The runs below seek the share of Zr replaced by Ta at which ZrC (rock salt) has a density of 6.63 g/cm³, within 0.40 g/cm³. All of them were carried out with PBEsol in VASP 6.6.1. Because runs are possible only at 0, 25, 50, 75 and 100 %, any setting outside this list lies beyond what the data set can address.

At 100 %, the starting point, the calculation yields 14.61 g/cm³. The search began at one end of the settings, where the result turned out too high. Only one direction was left open after that, and the following run, at 75 %, gave 12.49 g/cm³. According to a linear estimate based on the last two runs, the target is reached at about 6 %. The nearest available setting is 0 %, where the result is 6.73 g/cm³. As this lies within the tolerance of the target, the search ended at this point.